The task: find the biaxial strain in the (11-20) plane at which AlBP2 (R3m) has a minimum direct gap of 1.516 eV, to within 0.006 eV. Each run is an RPBE calculation in GPAW 26.7.0. The crystal structures were relaxed beforehand with another method, PBEsol. Only the settings -1.5, -1, -0.5 and 0 % are available for runs.

The search begins at 0 %, which gives 1.533 eV. The first result, taken at an end of the range, was too high. That leaves settings on one side only, so we go on with -1 %, which yields 1.462 eV. Since the target falls between the runs at -1 % and 0 %, the next run is at -0.5 %, in between: 1.501 eV. Here the search ends without a match. The results for -0.5 % and 0 % bracket 1.516 eV, but neither is close enough. The best available is -0.5 %, giving 1.501 eV. Straight-line interpolation puts the target at about -0.27 %.